### Reaching a set band gap in BeO (wurtzite) by adjusting the biaxial strain in the (0001) plane

At which biaxial strain in the (0001) plane does the band gap of BeO (wurtzite) come to 7.456 eV, within 0.010 eV? Calculations with PBE in SIESTA answer this. The data set covers -1, -0.5, 0, +0.5 and +1 % and no intermediate settings.

The first run, at 0 %, gives 7.435 eV. One run cannot show the direction, and this one came out too low. The next run, at -0.5 %, gives 7.460 eV. This is within the tolerance, so the search ends here.